Here is how I searched 14 crystals of space group I4/mmm that contain germanium for a density of 4.60 g/cm³, within 0.20 g/cm³. The runs used PBE in VASP, one candidate at a time. The mean atomic mass is already known for every candidate. Here it is:

```json
[
  {"candidate": "Li4GeN2", "mean atomic mass (u)": 18.3},
  {"candidate": "W2MoGe6", "mean atomic mass (u)": 99.9},
  {"candidate": "GeP4", "mean atomic mass (u)": 39.3},
  {"candidate": "In2Ge", "mean atomic mass (u)": 100.8},
  {"candidate": "Al4RuGe", "mean atomic mass (u)": 46.9},
  {"candidate": "Ge2As", "mean atomic mass (u)": 73.4},
  {"candidate": "CdGe3", "mean atomic mass (u)": 82.6},
  {"candidate": "Si3Ge2", "mean atomic mass (u)": 45.9},
  {"candidate": "In2GeS2", "mean atomic mass (u)": 73.3},
  {"candidate": "Ti6Ge", "mean atomic mass (u)": 51.4},
  {"candidate": "Ge2SnP2", "mean atomic mass (u)": 65.2},
  {"candidate": "ZrNbGe2", "mean atomic mass (u)": 82.3},
  {"candidate": "Si6Ge", "mean atomic mass (u)": 34.4},
  {"candidate": "Ge4Sb2O", "mean atomic mass (u)": 78.6}
]
```

Among crystals of space group I4/mmm that contain germanium, a higher mean atomic mass mostly goes with a higher density. That guides the choice here.

The first candidate was W2MoGe6. Its density came out at 10.76 g/cm³. That is too high, so I picked a crystal with a lower mean atomic mass: Li4GeN2, at 18.3 u. It gave 3.04 g/cm³. Drawing a straight line through the last two points gives a mean atomic mass of roughly 34.8 u. Si6Ge, at 34.4 u, is the nearest one left. It gave 3.27 g/cm³. That is too low, so I picked a crystal with a higher mean atomic mass: Ti6Ge, at 51.4 u. It gave 4.57 g/cm³. This one fits, so I stopped here.